Choice of the pressure for a given lattice parameter c of NiCu2Se3 (P-6m2)

Calculations with SevenNet-l3i5 in SevenNet 0.13.0 are used to find at which pressure the lattice parameter c of NiCu2Se3 (P-6m2) comes to 16.75 Å, within 0.03 Å. The available settings are 0, 1.5, 3, 4.5 and 6 GPa. No other settings can be run.

The first run, at 0 GPa, gives 17.25 Å.
The current result is too high. It is known that pressure usually shortens the lattice parameters. This points to 1.5 GPa, which gives 17.10 Å.
A straight line through the last two runs reaches the target at about 5.0 GPa. The nearest available setting is 4.5 GPa. It gives 16.85 Å.
A linear estimate from the last two runs puts the target near 5.7 GPa. We run at 6 GPa, the closest setting, and get 16.74 Å.
That is close enough to 16.75 Å. No further runs are needed.

Runs, in the order they were made:

| pressure (GPa) | c (Å) |
|---|---|
| 0 | 17.25 |
| 1.5 | 17.10 |
| 4.5 | 16.85 |
| 6 | 16.74 |